Goal: find the biaxial strain in the (100) plane at which CeAu4Si2 (Cmmm) has a density of 12.387 g/cm³ (±0.020 g/cm³). All runs used SevenNet-l3i5 in SevenNet 0.13.0. Runs are only available at -3, -1.5, 0, +1.5 and +3 %.

First run at +1.5 %, result 12.209 g/cm³. Stretching a crystal usually lowers its density. With the current value too low, that points to -1.5 %, and the run there gives 12.388 g/cm³. That is close enough, so the search stops after two runs.